In this section, 11 crystals that contain palladium were searched for one with a longitudinal speed of sound of 4.0 km/s to within 0.1 km/s. The runs were made one after another with PET-OMat-S in UPET 0.3.1. Previous calculations supplied the volume per atom of all candidates, which are set out in the following table.

```
candidate           volume per atom (Å³)
Cu7Pd (Fm-3m)                      12.34
Ni3Pd2PtSiGe2 (Pm)                 13.68
MnFe2Ni2Pd3 (Amm2)                 13.39
Fe3CoPd3 (Cm)                      13.44
VPdPt (Fddd)                       14.56
MnFe2Ni5Pd4 (Pmmm)                 12.83
CuPdSn (I4/mmm)                    17.14
NiPd (Pmmn)                        13.20
Ni3Pd5 (Cmm2)                      13.77
PdWS4 (Imma)                       20.43
NiPd (P-3m1)                       13.28
```

For crystals that contain palladium, earlier work had found that the longitudinal speed of sound tended to be lower when the volume per atom was larger. This served as a guide in choosing candidates.

Starting with Ni3Pd2PtSiGe2, the calculation gave 4.7 km/s. As the value was above the target, CuPdSn was calculated next, having a larger volume per atom, 17.14 Å³. It gave 4.0 km/s. With this, the crystal in question had been found, and the search concluded.